The task is to find the strain along [100] under uniaxial stress at which PdPtSn8 (C222) has a volume per atom of 25.26 Å³, within 0.02 Å³. For this, calculations are made with PBE in CP2K 2026.2. Calculations can be run only at the following settings: -1.5, 0, +1.5 and +3 %.

The search is started at +1.5 %, where 25.57 Å³ is obtained. The result obtained so far is too high. This can be corrected by using the fact that stretching a crystal usually gives it more volume. On that basis −1.5 % is chosen, giving 25.27 Å³. The difference from the target, 25.26 Å³, is now within the tolerance, so the search can be ended.